The task is to find the share of Cr replaced by Pt at which CrSe2 (single layer) has a film height of 2.992 Å, within 0.009 Å. Calculations with PET-OMat-S, run in UPET, provide the answer. The available runs cover 0, 25, 50, 75 and 100 % and nothing in between.

Starting from 100 %, the calculation gives 2.601 Å.

With the first run at an extreme setting already falling short, the search can move in one direction only. It continues with 75 % and obtains 2.721 Å.

The last two results, joined by a straight line, suggest about 19 %. At 25 %, the nearest setting on offer, the value is 2.972 Å.

Since the last step helped but fell short, the next run is at 0 %, further in the same direction. It returns 2.995 Å.

This result falls inside the tolerance, and the search stops here.

An interpolation between the runs places exactly 2.992 Å near 3.3 %.